Finding a wanted transverse speed of sound among crystals of four elements

Question: which of 10 crystals of four elements has a transverse speed of sound of 2.88 km/s, within 0.04 km/s? The transverse speed of sound is calculated with PET-OMat-S in UPET, one candidate at a time. The mean nearest-neighbour distance of every candidate is known from earlier calculations and listed below.

```
candidate,structure,mean nearest-neighbour distance (Å)
Cd2Fe3Co3C2,P4mm,2.0808
Al5Ni2Cu2Ir,Cm,2.4485
MnCoNi3Pt3,P-4m2,2.5880
ZnCd5Se4S2,P3m1,2.5865
ZnCu2GeSe4,I-4,2.4316
Ta5Nb2WC6,Pm,2.1897
TaNbCo12Mo2,P-6m2,2.4960
ScGaB2N4,P-42m,1.7449
CdSnAsP,Cc,2.5905
GaIn2Cu3O6,C2/m,1.9255
```

For crystals of four elements, earlier results suggest that the transverse speed of sound is mostly lower where the mean nearest-neighbour distance is larger, so the choice follows the mean nearest-neighbour distance.

First candidate: CdSnAsP, with a transverse speed of sound of 2.29 km/s. The result is too low. Next comes Ta5Nb2WC6, whose mean nearest-neighbour distance is smaller (2.1897 Å). It gives 2.87 km/s. Ta5Nb2WC6 gives 2.87 km/s and meets the target, after two runs.